We search for the strain along [001] under uniaxial stress that brings the density of states near the Fermi level of AlCo (Pmm2) to 0.81 states/eV per atom ± 0.01 states/eV per atom. All runs use PBE in VASP 6.6.1. The choice of setting is limited to -2.25, -1.5, -0.75 and 0 %.

First run: 0 %, giving 0.74 states/eV per atom. The starting setting was at the edge of the range, and its value is too low. So the search can only move one way. Next is −0.75 %, with a result of 0.76 states/eV per atom. A straight line through the last two runs reaches the target at about −2.62 %. The nearest available setting is −2.25 %. It gives 0.91 states/eV per atom. Drawing a straight line through the last two results gives about −1.25 %. At −1.5 %, the nearest setting, the result is 0.82 states/eV per atom. This value is within the tolerance of the target. The search took four runs in total.